# Adjusting the pressure to obtain a given minimum direct gap in BaTe (rock salt)

At which pressure does the minimum direct gap of BaTe (rock salt) come to 1.605 eV, within 0.010 eV? I answered this with calculations using PBEsol in VASP. Only 0, 1, 2 and 3 GPa can be used as settings.

The first run, at 0 GPa, gives 1.812 eV. First run: an extreme setting, and the value is too high. There is nothing further out in that direction, so the search moves the other way. 1 GPa gives 1.740 eV. A straight line through the last two runs reaches the target at about 2.9 GPa. The nearest available setting is 3 GPa, which gives 1.605 eV. That is close enough to the target of 1.605 eV, and no further runs were needed.